We seek the strain along [010] under uniaxial stress that brings the minimum direct gap of In2SiGeO7 (Cm) to 2.493 eV, within 0.005 eV, using PBEsol calculations in GPAW. Only the settings -2, -1, 0, +1 and +2 % are available for calculation.

The first run is at +1 % and gives 2.464 eV.

The value is too low. One run does not give the direction, so a second run follows at +2 %: 2.435 eV.

Estimate (straight line, last two runs): 0.0 %. Available setting closest to it: 0 %, with 2.494 eV.

This is within the tolerance, and the search ends.